**Matching a desired minimum direct gap within a set of crystals that contain aluminium**

The task is to pick, from 12 crystals that contain aluminium, a crystal with a minimum direct gap of 2.359 eV within 0.100 eV. We calculate the minimum direct gap with r2SCAN+rVV10 in VASP, one candidate at a time.

We begin from the mean nearest-neighbour distance of each candidate, known from earlier calculations and shown in the table below.

| candidate | structure | mean nearest-neighbour distance (Å) |
|---|---|---|
| AlBP2 | P-6m2 | 2.09 |
| Al3SbAs2 | I-4m2 | 2.50 |
| AlBiO3 | cubic perovskite | 2.03 |
| ScAlN2 | R-3m | 2.11 |
| GaAlP2 | P3m1 | 2.36 |
| Al2GaSbP2 | P3m1 | 2.41 |
| GaAlN2 | P3m1 | 1.90 |
| Al2PN | Amm2 | 1.93 |
| YAl4GaN6 | P3m1 | 1.92 |
| Al2PbB2O7 | R32 | 1.55 |
| AlGa2SbP2 | P3m1 | 2.40 |
| NbAlO4 | P-4m2 | 1.91 |

For crystals that contain aluminium, a larger mean nearest-neighbour distance mostly goes with a smaller minimum direct gap, as earlier results show. We use this to choose among the candidates. Starting with AlBP2, we obtain 1.222 eV. Being below the target, this points to a smaller mean nearest-neighbour distance, so we try GaAlN2 at 1.90 Å. It yields 3.377 eV. A straight line through the last two results puts the target at a mean nearest-neighbour distance of about 1.99 Å. Of the remaining candidates, AlBiO3 comes nearest with 2.03 Å, and it gives 2.392 eV. It matches the target of 2.359 eV, and the search stops with this crystal.